Search among crystals of two elements for a specified degree of spin polarisation near the Fermi level

The aim was to find which of 15 crystals of two elements has a degree of spin polarisation near the Fermi level of 99.97 % to within 3.00 %. Candidates were calculated one after another with VASP 6.6.1 at the PW91 level. The structures used here were obtained from a preceding relaxation with PBE. The candidates are listed below together with their known mean atomic mass.

```
candidate	structure	mean atomic mass (u)
FeB	Pnma	33.33
FeCl2	rutile	42.25
FeNi	R-3m	57.27
Fe7Ni	Im-3m	56.20
Fe2Ni	I4/mmm	56.79
CoRu	Cmmm	80.00
VAg3	Cu3Au type	93.64
FeNi	C2/m	57.27
FeAu7	Im-3m	179.33
FeCo	C2/m	57.39
CoIr	R-3m	125.58
Au7Mo	Im-3m	184.34
FeCo	P2_1/m	57.39
Fe4Co3	R-3m	57.17
Ti3Mo	Fm-3m	59.89
```

Candidates were selected with the help of earlier results for crystals of two elements, which show that a higher mean atomic mass mostly coincides with a lower degree of spin polarisation near the Fermi level.

For FeCo (P2_1/m), the first candidate, the degree of spin polarisation near the Fermi level was calculated as 68.00 %.

The result lay below the target. Accordingly, a candidate with a lower mean atomic mass was selected, namely FeCl2 (42.25 u), which gave 100.00 %.

Agreement within the tolerance was thereby obtained, and the search among the crystals was ended after two runs.